Which of the films that contain lithium has the work function we want?

The search here runs through 10 films that contain lithium, looking for a work function of 4.60 eV within 0.07 eV. Each candidate is calculated in turn with PBE, using VASP.

Earlier calculations already give the mean nearest-neighbour distance of each candidate, as the table shows.

```
candidate,crystal structure,film,mean nearest-neighbour distance (Å)
LiZn2Ni3(110),–,"12 Å, Li at the surface",2.4765
LiZn3(0001),P6_3/mmc,8.7 Å,2.7266
LiCoO2(11-20),R-3m,8.5 Å,1.9136
LiFeAs(100),P4/nmm,5.7 Å,2.4170
Li2Zn(11-20),R3m,5.7 Å,2.6265
LiCuO(100),I4/mmm,8.5 Å,1.8676
LiAuO(100),I4/mmm,9.2 Å,1.9849
LiFeO2(001),I4_1/amd,8.4 Å,2.0109
Li2Ag5(100),C2/m,9.6 Å,2.7657
Li2MgCd(110),Heusler,11.8 Å,2.8625
```

For films that contain lithium, earlier calculations suggest that the work function is mostly smaller when the mean nearest-neighbour distance is larger. The choice of candidates follows that trend.

A calculation for LiFeAs(100) opens the search and yields 4.00 eV. Below the target, then. Next in line is LiFeO2(001), chosen for its smaller mean nearest-neighbour distance of 2.0109 Å, and it gives 4.39 eV. To bring the value up, a crystal with a smaller mean nearest-neighbour distance is chosen: LiCoO2(11-20), at 1.9136 Å. It gives 4.41 eV. Since the value is below the target, LiCuO(100) follows, its mean nearest-neighbour distance of 1.8676 Å being smaller. It returns 5.33 eV. After four runs, the search ends without a match. Judging by the results so far and the rule that steered the search, the crystal being sought should have a mean nearest-neighbour distance between 1.8676 Å and 1.9136 Å, yet none of the untried candidates falls in that range. The nearest result came from LiCoO2(11-20), at 4.41 eV.